## Which of the crystals of space group Cm that contain sulfur has the wanted minimum direct gap

Calculations with PBE in VASP 6.6.1, one candidate at a time, should find which of 12 crystals of space group Cm that contain sulfur has a minimum direct gap of 1.329 eV within 0.070 eV.

The following table collects the formation energy of the candidates, as earlier calculations give it.

```
candidate    formation energy (eV/atom)
Mg2Cd3Te4S                      −0.6736
CsRbAu6S4                       −0.3498
Zr4SN4O                         −1.8245
Sc2Ge2Te3S2                     −0.7801
Mg2Zn3Te4S                      −0.6891
RbNaAu6S4                       −0.2858
Mg2Hg3Te4S                      −0.4688
Si4SN4O                         −1.2655
BeCdSeS                         −0.6904
Mg3Zn3Se5S                      −0.9749
ZnCd5S6                         −0.6552
GeSnS2                          −0.2988
```

To choose among the candidates, the search uses what earlier results show for crystals of space group Cm that contain sulfur, namely that a higher formation energy mostly comes with a smaller minimum direct gap.

Starting with Mg2Hg3Te4S, we find a minimum direct gap of 0.229 eV. Too low, so we pick a crystal with a lower formation energy, namely Sc2Ge2Te3S2 at −0.7801 eV/atom. It yields 0.715 eV. A linear estimate from the last two results points to a formation energy near −1.1734 eV/atom. The closest remaining candidate is Si4SN4O (−1.2655 eV/atom), which yields 4.816 eV. From a straight line through the last two results, the target corresponds to a formation energy of about −0.8528 eV/atom. Of the crystals left, Mg3Zn3Se5S (−0.9749 eV/atom) fits best and returns 1.615 eV. The results collected so far and the rule behind the search point to a formation energy between −0.9749 eV/atom and −0.7801 eV/atom. The untried candidates do not reach into this window, so the search closes without a find. Of the crystals computed, Mg3Zn3Se5S comes closest, with 1.615 eV.